**Dependence of the volume per atom of Ta2W3C2N3 (Amm2) on the biaxial strain in the (010) plane**

The aim is to find the biaxial strain in the (010) plane at which the volume per atom of Ta2W3C2N3 (Amm2) reaches 10.00 Å³, within 0.03 Å³. Calculations with PBEsol in VASP are used to answer this. Calculations are available only at the settings -4.5, -3, -1.5 and 0 %.

At 0 %, the first calculation yields 10.42 Å³. The value so far is too high. Since stretching a crystal usually gives it more volume, the next run used -3 %, which gave 9.99 Å³. This meets the target of 10.00 Å³ within the tolerance, and the search concludes after two runs. Interpolation between the runs suggests that 10.00 Å³ is reached precisely at about -2.93 %.